At which biaxial strain in the (010) plane does the volume per atom of NbVO5 (Cm) come to 13.120 Å³, within 0.030 Å³? Calculations with PBEsol in VASP are used to answer this. Calculations are available only at the following settings: -1.2, 0, +1.2 and +2.4 %.

Run 1 is made at 0 % and gives 12.941 Å³.

It is known that stretching a crystal usually gives it more volume. As the value was too low, the search moved to +1.2 %, and the result was 13.140 Å³. This is within the tolerance, and the search was stopped after two runs.